# CuInS2 (I-42d) and pressure: a step-by-step search for a wanted lattice parameter a

Our question is at what pressure the lattice parameter a of CuInS2 (I-42d) reaches 5.5403 Å, allowing a tolerance of 0.0070 Å. To answer it, we run calculations with HSE06 in VASP 6.6.1. Only 0, 1.5, 3, 4.5 and 6 GPa are available as settings for the runs, and any answer must be chosen from among them.

Our first calculation, at 4.5 GPa, yields 5.4223 Å. Since the result so far is too low and since pressure usually shortens the lattice parameters, the sensible next step is 1.5 GPa. Running it gives 5.4996 Å. The last two runs define a straight line that crosses the target at around −0.1 GPa. At 0 GPa, the closest setting to that, the result is 5.5452 Å. This is close enough to 5.5403 Å to count as a match, so no further runs are needed. In total we made three runs.